For CrCuSnS4 (Imma), the question is which shear strain between [100] and [001] gives a minimum direct gap of 0.33 eV within 0.01 eV. Each run is a PBEsol calculation in VASP. The answer is limited to the computed settings, which are 0, +1.5, +3 and +4.5 %.

The first run, at 0 %, gives 0.42 eV. A value above the target at the end of the range leaves only one direction open. The run with +3 % comes next and gives 0.35 eV. By linear estimate from the last two runs, the target lies near +3.9 %. The run at +4.5 %, the closest setting available, gives 0.29 eV. The target of 0.33 eV lies between the results for +3 % and +4.5 %, which are neighbouring settings, but neither result is within the tolerance. The closest is +3 %, with 0.35 eV. A straight line between the two results reaches the target at about +3.5 %.